The question here is which strain along [110] under uniaxial stress gives HfSiO4 (F-43m) a uniaxial stress of -1.5 GPa, within 0.2 GPa. It is answered by a series of AM05 calculations in SIESTA 5.4.2. Calculations are available only at the settings -2.4, -1.2, +1.2 and +2.4 %.

Starting at -1.2 %, the calculation produces -0.8 GPa. At this stage the value was too high. It is known that more stretching needs more tensile stress. The search therefore turned to -2.4 %, and the result was -1.6 GPa.

That result is within the tolerance, and the search is complete after two runs. Interpolation between the runs suggests that -1.5 GPa is reached precisely at about -2.25 %.